At what biaxial strain in the (0001) plane does AlGa3O6 (R3) have a mean nearest-neighbour distance of 1.905 Å, to within 0.001 Å? I find out with calculations in the unnamed plane-wave code, using r2SCAN+D4. Only the settings -0.8, 0, +0.8 and +1.6 % are open to calculation.

The first run, at 0 %, gives 1.896 Å. Because stretching a crystal usually moves its atoms apart, a value that is too low tells me which side to search. I choose +1.6 % and obtain 1.914 Å. A linear estimate from the last two runs puts the target near +0.80 %. I run at +0.8 %, the closest available setting, and get 1.905 Å. This is within the tolerance, so I stop here.

Below, in order of execution, are all the runs covered in this entry.

| strain (%) | mean nearest-neighbour distance (Å) |
|---|---|
| 0 | 1.896 |
| 1.6 | 1.914 |
| 0.8 | 1.905 |